### Finding the pressure that gives ScAlBi2O6 (P4/mmm) a set density

We calculate the density of ScAlBi2O6 (P4/mmm) with PBE in VASP at several values of the pressure until it equals 8.130 g/cm³ within 0.010 g/cm³. Runs can be made at 0, 2, 4 and 6 GPa only.

First, at 2 GPa, the result is 8.036 g/cm³. The value is too low. Since pressure raises the density, the next setting is 6 GPa, which gives 8.215 g/cm³.

Drawing a straight line through the last two results gives roughly 4.1 GPa. The closest setting, 4 GPa, yields 8.127 g/cm³. This is within the tolerance of the target, so the search ends.